## Which share of As replaced by Sb brings InAs (zinc blende) to the desired shear modulus

Using PET-OMat-S in UPET, I searched for the share of As replaced by Sb at which the shear modulus of InAs (zinc blende) equals 21.11 GPa, within a tolerance of 0.50 GPa. Runs are possible only at the following settings: 0, 25, 50, 75 and 100 %.

The calculation at 25 %, the first of the series, gave 23.02 GPa.

Since the value was too high and the direction was not yet known, I made a second run at 50 %, obtaining 21.11 GPa.

As this is within the tolerance, no further runs were needed. The search took two runs in total.